### Finding the biaxial strain in the (001) plane that gives BAsO4 (I-4) the wanted volume per atom

Here's the question: at which biaxial strain in the (001) plane does the volume per atom of BAsO4 (I-4) reach 11.51 Å³, to within 0.01 Å³? We answer it with r2SCAN calculations in GPAW. Here the choice is fixed in advance: a run is possible at 0, +0.5, +1 and +1.5 % and at no other setting.

We start at +1 % and get 11.57 Å³. Here is the reasoning. The value is too high, and stretching a crystal usually gives it more volume. Following that, we pick 0 % and get 11.44 Å³. Drawing a straight line through these two points, the target falls at roughly +0.54 %. We go to +0.5 %, the closest setting we can use, and get 11.51 Å³. This one meets the target, since +0.5 % gives 11.51 Å³, and we needed three runs to get there.